# A prescribed linear thermal expansion coefficient at 300 K for ZrB2 (P6/mmm) and the share of Zr replaced by Sc required to reach it

The aim is to find the share of Zr replaced by Sc that brings the linear thermal expansion coefficient at 300 K of ZrB2 (P6/mmm) to 5.2 ×10⁻⁶/K, within 0.1 ×10⁻⁶/K. This is done by a sequence of calculations with PBEsol in Quantum ESPRESSO 7.5. The settings open to calculation are restricted to 0, 33.3, 66.7 and 100 %.

At 100 %, the first run yields 5.6 ×10⁻⁶/K. The first run was made at the outermost setting available, and the value it gave lies above the target. Only settings on one side therefore remain, and the next run is made at 33.3 %, which gives 4.9 ×10⁻⁶/K. A linear estimate from the last two runs places the target at about 62 %. The run is therefore made at 66.7 %, the nearest available setting, and yields 5.2 ×10⁻⁶/K. With this result the target of 5.2 ×10⁻⁶/K is reached within the tolerance, and the search is ended.